The cohesive energy of crystals that contain strontium: a screening for a target value

We seek a crystal with a cohesive energy of 5.168 eV/atom, within 0.060 eV/atom, among 15 crystals that contain strontium. Each candidate is calculated in turn with RPA@HF, using VASP 6.6.1. The crystal structures were relaxed beforehand with r2SCAN.

The table below lists the candidates together with their mean atomic mass, which is already known.

| candidate | mean atomic mass (u) |
|---|---|
| SrO (P6_3/mmc) | 51.81 |
| SrMg2O3 (Immm) | 30.70 |
| SrC2 (C2/m) | 37.21 |
| SrCd2O3 (Immm) | 60.07 |
| SrMgC4 (Cmmm) | 26.66 |
| Sr2SiGeO6 (Fm-3m) | 37.19 |
| BaSrO4 (Cmmm) | 48.16 |
| SrPbO2 (P4/mmm) | 81.70 |
| SrO (rock salt) | 51.81 |
| SrO2 (I4/mmm) | 39.87 |
| Sr2SiO4 (I4/mmm) | 38.19 |
| Sr3PbO4 (Pm-3m) | 66.76 |
| Sr2SiGeN4 (I-4) | 41.50 |
| SrZn2O3 (Immm) | 44.40 |
| SrO (NiAs type) | 51.81 |

For crystals that contain strontium, the cohesive energy has mostly decreased as the mean atomic mass increased in earlier results. The choice of the next candidate follows this pattern.

SrMg2O3 is calculated first. The result is 4.838 eV/atom.

The target lies above this value. The next crystal should have a lower mean atomic mass, and SrMgC4, at 26.66 u, is chosen. Its result is 5.142 eV/atom.

With this result the sought crystal is found. The search is complete.